In this section, 11 crystals of space group P3m1 that contain tin were searched for one with a Fermi velocity of 10.1 ×10⁵ m/s to within 0.2 ×10⁵ m/s. The runs were made one after another with PBE in CP2K 2026.2. Before these calculations, the structures had been relaxed with a different method, PBEsol. For every candidate, the mean atomic mass had been known beforehand. The values are given below.

```
candidate  mean atomic mass (u)
HfGeSnC                      95
NiAuPdSn                    120
MnSnPN                       55
InAu2Sn                     157
InAuPdSn                    134
GeSnPbC                     103
ZnCdNiSn                     89
PdPtSnSb                    135
InNiAuSn                    122
TiGeSnC                      63
TaGeSnC                      96
```

For crystals of space group P3m1 that contain tin, earlier work had found that the Fermi velocity tended to be higher when the mean atomic mass was higher. This served as a guide in choosing candidates.

1. The first candidate was ZnCdNiSn, whose Fermi velocity came out at 7.6 ×10⁵ m/s.
2. The result fell short of the target, and a candidate with a higher mean atomic mass was chosen, InNiAuSn at 122 u. This gave 7.7 ×10⁵ m/s.
3. Since the result was too low, the search moved to InAu2Sn, a crystal with a higher mean atomic mass of 157 u. Its value was 10.1 ×10⁵ m/s.

With this, the crystal in question had been found, and the search concluded.